This entry documents a search for the biaxial strain in its plane at which SnSeS (single layer) attains a minimum direct gap of 1.287 eV (tolerance 0.003 eV), using PBEsol+SOC in FLEUR. Prior to these calculations, all structures had been relaxed using PBE. The search is restricted to the computed settings, namely 0, +1.5, +3 and +6 %.

At 0 %, the initial calculation yields 1.292 eV. A value that is too high at the outermost setting leaves only one direction open. This was the outcome of the first run, and the search continued with +3 %, which gave 1.270 eV. The target lies between the results at 0 % and +3 %, so the next run is made at +1.5 %, between them. It gives 1.285 eV. This value lies within the tolerance of the target, and the search stops after three runs.